The strain along [0001] under uniaxial stress is sought at which Ge3Sn (P6_3mc) has a density of 5.26 g/cm³, with a tolerance of 0.01 g/cm³. Calculations with PET-OMat-S in UPET 0.3.1 decide the question. Calculations are available only at the following settings: -3, -1.5, 0, +1.5 and +3 %.

At 0 % the calculation yields 5.16 g/cm³. Present result: too low. Relevant relation: stretching a crystal usually lowers its density. Next setting: −3 %. Result at −3 %: 5.26 g/cm³. The deviation from 5.26 g/cm³ is within the tolerance. The search is complete after two runs.